**Which of the single layers that contain oxygen has the wanted electron affinity**

Among 11 single layers that contain oxygen, one with an electron affinity of 1.242 eV, within 0.200 eV, is wanted. Calculations with optB88-vdW in SIESTA treat one candidate at a time. The table below lists the band gap of each candidate, as known from earlier calculations.

```
candidate,band gap (eV)
Tl2O,1.117
CaZnH4O4,3.345
ZrHfO4,4.351
MoO3,1.490
ZrSnO4,2.280
CaMgH4O4,3.958
CaCdH4O4,3.086
CaHgH4O4,2.147
Zr2HfSnO8,2.345
SnO,2.452
SnO2,2.407
```

Among single layers that contain oxygen, a larger band gap has in earlier results mostly gone together with a smaller electron affinity. The search draws on this tendency.

A first calculation for CaMgH4O4 gives an electron affinity of 1.022 eV.

This is too low, so a crystal with a smaller band gap comes next. It is CaCdH4O4, with a band gap of 3.086 eV, and it gives 1.810 eV.

The last two results define a straight line. It reaches the target at a band gap of roughly 3.715 eV, so CaZnH4O4, at 3.345 eV, is next. Its value is 1.382 eV.

This lies within the tolerance. This crystal is the one that was sought.